We looked for the biaxial strain in the (0001) plane that brings the mean nearest-neighbour distance of Al3In2P5 (R3m) to 2.444 Å, with a tolerance of 0.001 Å, using GFN1-xTB in tblite 0.8.0. The calculations could be done at -2, -1, 0, +1 and +2 % only.

At 0 %, the result is 2.448 Å. Since stretching a crystal usually moves its atoms apart and our value was too high, it made sense to try -2 % next. That run gave 2.437 Å. A straight line through the last two runs reaches the target at about -0.7 %. The nearest setting we can use is -1 %, and it gives 2.443 Å. This meets the target: at -1 %, the value is 2.443 Å, which is close enough to 2.444 Å. We needed three runs in total.